Out of 10 crystals of space group P6/mmm that contain chlorine, the search looks for one with a density of 5.317 g/cm³ ± 0.100 g/cm³. Each candidate is calculated in turn with PBE in VASP.

The following table gives the known mean atomic mass for all candidates.

\begin{tabular}{lr}
\hline
candidate & mean atomic mass (u) \\
\hline
Be3SnCl2 & 36.11 \\
AgCl & 71.66 \\
NaCl & 29.22 \\
RuH2Cl & 34.63 \\
Ni2Cl & 50.95 \\
Si5Cl & 29.31 \\
Ag2Cl3F & 56.85 \\
Nd2Y2Cl & 100.35 \\
Hf4Cl3 & 117.19 \\
Zr4Cl & 80.07 \\
\hline
\end{tabular}

Earlier results for crystals of space group P6/mmm that contain chlorine show that those with a higher mean atomic mass mostly have a higher density. This guides the choice of the next candidate. The first calculation, for Hf4Cl3, yields 8.996 g/cm³. As the result exceeds the target, the next candidate should have a lower mean atomic mass. Ag2Cl3F, with 56.85 u, yields 3.998 g/cm³. The straight line through the two most recent results reaches the target at a mean atomic mass of about 72.77 u. AgCl, whose mean atomic mass of 71.66 u is nearest, yields 5.258 g/cm³. As the result falls within the tolerance, this crystal is the one the search was for.